For KCuMoN2 (P-4m2), the strain along [100] under uniaxial stress is varied until the volume per atom is 17.715 Å³ within 0.006 Å³. Each run is a vdW-DF2 calculation in SIESTA. The settings open to us are limited to -1.5, -1, -0.5 and 0 %.

Run one is at 0 % and gives 17.754 Å³. Next run: −0.5 %, chosen because the value is too high and stretching a crystal usually gives it more volume. It gives 17.716 Å³. Target reached within the tolerance after two runs, so no further runs are needed.